## Dependence of the minimum direct gap of Cd5TeSe2S2 (I-4m2) on strain along [001] under uniaxial stress, with a search for a set value

Calculations with PBEsol in VASP serve to establish the strain along [001] under uniaxial stress at which Cd5TeSe2S2 (I-4m2) attains a minimum direct gap of 0.539 eV, within 0.006 eV. The available runs are restricted to the settings -4.5, -3, -1.5 and 0 %.

The search starts at 0 %, where the result is 0.417 eV. Because the initial run was made at the extreme setting and its value was too low, the search could continue in one direction only. At -3 % the value is 0.502 eV.

From the last two runs, a linear estimate puts the target at approximately -4.3 %. The next run is therefore at -4.5 %, the nearest setting available, and gives 0.540 eV. The result agrees with the target of 0.539 eV within the tolerance, so no further run is needed.